Calculations with PBEsol, run in CP2K, are used here to find the share of S replaced by Te that brings the mean nearest-neighbour distance of Pb4SeS3 (Pmmm) to 3.19 Å within 0.01 Å. Not every setting is open to calculation. Runs can be carried out at 0, 33.3, 66.7 and 100 % only.

The first run, at 0 %, gives 3.00 Å. With the first run at a limit of the range and its value too low, the remaining candidates all lie on one side. Trying 33.3 % next gives 3.06 Å. That was a move in the right direction, only too short. A run further on, at 66.7 %, yields 3.15 Å. Heading the right way but not yet there, the next calculation goes on to 100 %. It returns 3.19 Å. Close enough: the search is complete.